The aim is to find the biaxial strain in the (001) plane at which the mean nearest-neighbour distance of AlGaIn2As3P (Cm) reaches 2.5049 Å within 0.0020 Å. Each run uses PET-OMat-S in UPET. Only the settings -1.2, 0, +1.2 and +2.4 % are available for calculation.

The first run, at 0 %, gives 2.4828 Å.

The last result was too low. The relevant physical fact is that stretching a crystal usually moves its atoms apart. Accordingly, +1.2 % was chosen next. This run gave 2.4934 Å.

Drawing a straight line through the last two runs gives about +2.5 %. At +2.4 %, the nearest available setting, the result is 2.5046 Å.

This result matches the target of 2.5049 Å within the tolerance. The search ends here, after three runs.

Every run described above appears in the table below, listed in the order it was made.

```
strain (%)	mean nearest-neighbour distance (Å)
0	2.4828
1.2	2.4934
2.4	2.5046
```